For ScAlIn2O6 (Cm), the biaxial strain in the (010) plane is sought at which the strain normal to the plane equals -1.22 % to within 0.10 %. The calculations employ SevenNet-0+D3(BJ) and were run in SevenNet. The runs are restricted to -2, -1, +1 and +2 %, and no other settings are available.

The initial run was made at -1 % and produced 0.68 %.

The value obtained so far is too high. Since a crystal that is stretched in a plane usually gets thinner across it, the next run was made at +2 %, which gives -1.17 %.

The search is therefore complete, having required two runs in total.